We look for the crystal among 13 crystals of three elements whose Debye temperature is 759.7 K, within 10.0 K, and calculate the Debye temperature of one candidate at a time with PET-OMat-S in UPET 0.3.1.

Earlier calculations give the volume per atom of each candidate, as the table below lists.

```
candidate,structure,volume per atom (Å³)
Ti6BC3,Amm2,10.911
La2BiSb,R-3m,36.032
Ti2GaFe3,P6_3/mmc,13.227
Pd3PtSi4,Pm,15.151
TiZnNi2,Pmmm,12.806
HfCrAs4,Cm,17.842
ZnAsS,Pnma,22.703
CoPtSi,half-Heusler,13.956
FeCo6Pt,Cmcm,11.655
V2Zn5In,C222,15.944
In2Ni2Pd,P3m1,16.934
Nb2MnFe,P4/mmm,14.501
Ru2MoSi6,Immm,13.463
```

Earlier results indicate that, within crystals of three elements, the Debye temperature is mostly lower where the volume per atom is larger. This trend guides the selection.

1. The search starts with Pd3PtSi4, whose Debye temperature comes out at 354.0 K.
2. The result falls short of the target. We turn to a crystal with a smaller volume per atom, Ti6BC3 with 10.911 Å³, and obtain 765.5 K.

This meets the target of 759.7 K, so this crystal is the one sought.